**Search over biaxial strain in the (0001) plane for a set maximum zone-centre phonon frequency without LO shift in TiSe2 (CdI2 type)**

PBE+D3(BJ) calculations in VASP are used to find the biaxial strain in the (0001) plane that gives TiSe2 (CdI2 type) a maximum zone-centre phonon frequency without LO shift of 290.8 cm⁻¹. A result within 1.0 cm⁻¹ counts as a match. No setting other than 0, +1, +2 and +3 % is open for a run.

The first run, at 0 %, gives 312.8 cm⁻¹. The search began at the end of the range. That first value was too high. So the remaining settings all lie on one side. Next comes +1 %, which gives 305.7 cm⁻¹. The next setting comes from a straight line through the last two runs, which gives about +3.1 %. The nearest available choice is +3 %. The run there gives 291.1 cm⁻¹. The result meets the target within the tolerance. No further runs are needed.